## Locating the pressure at which La2YTaO7 (Cmmm) attains a given change in volume per atom

At what pressure does the change in volume per atom of La2YTaO7 (Cmmm) reach -6.146 %, within 0.200 %? We answer this with PBEsol calculations in SIESTA. Runs are limited to 2.5, 5, 7.5 and 10 GPa, and no intermediate settings are available.

At 5 GPa, the starting point, the result is -3.413 %. As the result is too high and the direction of change is not yet known, a second calculation follows at 10 GPa. It yields -6.243 %. With this, the target of -6.146 % is met within the tolerance, and the search stops here. An interpolation between the runs places the exact value of -6.146 % at about 9.83 GPa.